Selecting among crystals of space group P-3m1 that contain platinum by elastic constant C33

This search covered 12 crystals of space group P-3m1 that contain platinum and sought an elastic constant C33 of 389.2 GPa, within 10.0 GPa. Each candidate was calculated individually with EAM using LAMMPS 22 Jul 2025. For each candidate, the volume per atom had been obtained in earlier calculations. These values are shown below.

```
candidate  volume per atom (Å³)
Al2CuPt                  16.696
Co3Pt2                   12.903
Co2Ni9Pt                 11.068
AlCu2Pt                  13.208
Cu5Pt                    12.178
Fe8Ni3Pt                 11.672
Ag5Pt                    16.396
Cu9Au2Pt                 12.623
Fe3Co2Pt                 11.472
FePt5                    14.313
Fe2Co3Pt                 11.419
Fe2Ni9Pt                 11.068
```

Candidates were chosen according to earlier findings for crystals of space group P-3m1 that contain platinum, in which a larger volume per atom mostly accompanied a lower elastic constant C33.

The first candidate was Al2CuPt, with a calculated elastic constant C33 of 81.3 GPa. Since the value fell short of the target, the next candidate was chosen with a smaller volume per atom. The calculation for Fe2Co3Pt (11.419 Å³) yielded 395.4 GPa. This crystal was accordingly the one sought, and no further candidates were examined after two runs.